Among 13 crystals that contain manganese, which one comes to a mean nearest-neighbour distance of 2.6334 Å, within 0.0300 Å? To find out, PBE calculations are run in GPAW, one crystal at a time.

The mean atomic mass of each candidate is already known and is listed below.

```
candidate            mean atomic mass (u)
NbMnB (P-62m)                          53
MnCo3 (P2/m)                           58
YMnO3 (P6_3/mmc)                       38
Mn2BiBr (P-6m2)                       100
MnFePt2 (I-4m2)                       125
MnZnSb2O7 (C2)                         43
NaMnBi (P4/nmm)                        96
MnPtSb (I-4m2)                        124
MnCu3 (Cu3Au type)                     61
Ba3CaMn4O12 (P-3m1)                    43
Mn5Si3 (P6_3/mcm)                      45
Mn2ZnPt (P4mm)                         93
MnZn4S5 (P6_3mc)                       48
```

To choose among the candidates, we use what earlier results show for crystals that contain manganese: a higher mean atomic mass mostly comes with a larger mean nearest-neighbour distance.

First calculated: MnCo3, giving 2.4486 Å. The value falls short, so the next choice is MnCu3, with a higher mean atomic mass of 61 u. It comes out at 2.6241 Å. This crystal is the one that was looked for, so the search stops here.